The target is a volume per atom of 20.400 Å³ for GaAlP2 (P-4m2), with a tolerance of 0.010 Å³. The strain along [100] under uniaxial stress is varied, and each setting is calculated with PBE+D3(BJ) in CP2K. Only the values -1.5, -0.75, 0 and +0.75 % can be sampled in the calculations.

The search begins at 0 %, which gives 20.331 Å³. The last value was too low. It is known that stretching a crystal usually gives it more volume. This points to +0.75 % as the next setting. The run gave 20.406 Å³.

With 20.406 Å³ at +0.75 %, the target of 20.400 Å³ is met. In total, two runs were made. Between the runs, an interpolation puts the exact value of 20.400 Å³ at about +0.690 %.